The question addressed here is which share of Si replaced by Ge gives SiO2 (rutile) a band gap of 4.2 eV, to within 0.2 eV. Runs are carried out with PBE+D3 in GPAW 26.7.0. The crystal structures were relaxed beforehand with LDA, a different method from the one used for the values here. Runs may be carried out at 0, 25, 50, 75 and 100 %, and at no other settings.

The search begins at 0 %, where the value is 5.7 eV. Next is 25 %, which gives 4.1 eV. It was chosen because the first run, at an extreme of the range, gave a value above the target, so only one side of the range was left to search. That lies within tolerance of the target of 4.2 eV, and the search stops after two runs. By interpolation between the calculated points, the value would equal 4.2 eV at roughly 23.4 %.